**Screening films that contain selenium for a given electron affinity**

Using PBEsol in GPAW 26.7.0, we calculate the electron affinity of 10 films that contain selenium one by one until a value of 4.5 eV, within 0.1 eV, is found. The following table lists the band gap of the candidates, taken from earlier calculations.

| candidate | crystal structure | film | band gap (eV) |
|---|---|---|---|
| Pb3TeSe2(010) | C2/c | 13.2 Å | 0.533 |
| Pb4TeSe2S(100) | C2/m | 14.2 Å | 0.974 |
| Cd5HgTe3Se3(010) | Cm | 20.0 Å | 0.552 |
| Bi2SeO2(101) | I4/mmm | 11.1 Å | 1.318 |
| ZnTl2GeSe4(100) | I-42m | 4.0 Å | 0.837 |
| MgZnSe2(11-20) | P3m1 | 6.1 Å | 2.494 |
| GaCuSeS(010) | Cc | 7.7 Å | 1.236 |
| Ag2Se(010) | Cmcm | 15.5 Å | 0.592 |
| BaAg2SnSe4(010) | I222 | 3.7 Å | 1.823 |
| ZrSe2(100) | Pca2_1 | 13.3 Å | 0.784 |

The choice of candidates follows a trend from earlier results for films that contain selenium: a larger band gap mostly comes with a smaller electron affinity.

BaAg2SnSe4(010) is calculated first and gives an electron affinity of 3.9 eV. This is below the target, so a crystal with a smaller band gap is next: Pb4TeSe2S(100), with 0.974 eV. It gives 4.3 eV. The linear estimate from the last two results places the target near a band gap of 0.549 eV. The closest remaining candidate is Cd5HgTe3Se3(010), at 0.552 eV, which yields 4.7 eV. Drawing a straight line through the last two points gives a band gap of about 0.763 eV for the target. ZrSe2(100), with 0.784 eV, is the nearest of those left and gives 3.3 eV. Linear estimation from the last two results points to a band gap of about 0.585 eV. We take Ag2Se(010), whose band gap of 0.592 eV is the closest available, and obtain 4.5 eV. The value for Ag2Se(010), 4.5 eV, meets the target of 4.5 eV after five runs.